The goal is the biaxial strain in the (0001) plane that brings the mean nearest-neighbour distance of TaSe2 (CdI2 type) to 2.591 Å, with a tolerance of 0.001 Å. The runs use PBE+D3(BJ) in GPAW. Only the settings -2.25, -1.5, -0.75 and 0 % are available for runs.

The search begins at 0 %, with a result of 2.595 Å.

The value so far is too high. Since stretching a crystal usually moves its atoms apart, the search moves to −1.5 %, which gives 2.587 Å.

A straight line through the last two runs reaches the target at about −0.75 %. The nearest available setting is −0.75 %, which gives 2.591 Å.

This value falls within the tolerance, and the search concludes.